**Finding the strain along [11-20] under uniaxial stress that gives Zr2HfN3 (P-3m1) a target density**

The aim of this search is to find the strain along [11-20] under uniaxial stress at which the density of Zr2HfN3 (P-3m1) reaches 9.526 g/cm³, within 0.010 g/cm³. Each run is a PBEsol calculation in VASP 6.6.1. The set of settings for which runs can be carried out is fixed to -2.4, -1.2, 0, +1.2 and +2.4 %.

The first run, at −1.2 %, gives 9.617 g/cm³. So far the value is too high. It is known that stretching a crystal usually lowers its density, and this points to +1.2 % as the next setting. The run there returns 9.521 g/cm³. This result is within the tolerance, so the search ends here. From an interpolation between the calculated runs, the value of exactly 9.526 g/cm³ corresponds to about +1.08 %.